The search described below seeks the pressure at which Al2AsP (R3m) has a lattice parameter a of 3.8585 Å, within 0.0060 Å, with every run done with PBE in the unnamed plane-wave code. Runs are available at 0, 2, 4 and 8 GPa and at no other settings, which means the setting in question can only be one of these.

A first calculation at 2 GPa yields 3.9372 Å.

It is known that pressure usually shortens the lattice parameters. With the current value too high, this pointed the search toward 4 GPa, and the run there gave 3.9071 Å.

A straight line through the last two runs reaches the target at about 7.2 GPa, so the nearest available setting, 8 GPa, is taken next and gives 3.8546 Å.

The result is within the tolerance of the target, which concludes the search.